Calculations with PBE in VASP 6.6.1 are used to find at which pressure the lattice parameter c of NbAl4Mo (F222) comes to 9.0370 Å, within 0.0100 Å. Runs could be performed at 0, 5, 10 and 15 GPa and at no other settings.

At 0 GPa, the first run yields 9.1271 Å. Here the value was too high, and pressure usually shortens the lattice parameters. The next setting chosen on that basis was 10 GPa, giving 8.9678 Å. Drawing a straight line through the last two results puts the target near 5.7 GPa, so the next run is at 5 GPa, the closest setting available. It gives 9.0428 Å. Since this is within the tolerance of the target value, the search was complete after three runs.